### Finding the share of Se replaced by Te that gives Ta2PdSe3S3 (single layer) a chosen lattice parameter a

We want the share of Se replaced by Te at which Ta2PdSe3S3 (single layer) has a lattice parameter a of 3.346 Å, within 0.002 Å. To find it, runs are made with PBE in VASP. Calculations can be run only at the following settings: 0, 33.3, 66.7 and 100 %.

The first run, at 33.3 %, gives 3.341 Å. The result falls short of the target, but it does not tell us which way to go. A second run at 0 % gives 3.333 Å. A straight line through the last two runs reaches the target at about 54 %. The nearest available setting is 66.7 %, which gives 3.346 Å. The result falls within the tolerance, so no further runs are needed. In all, three runs were made.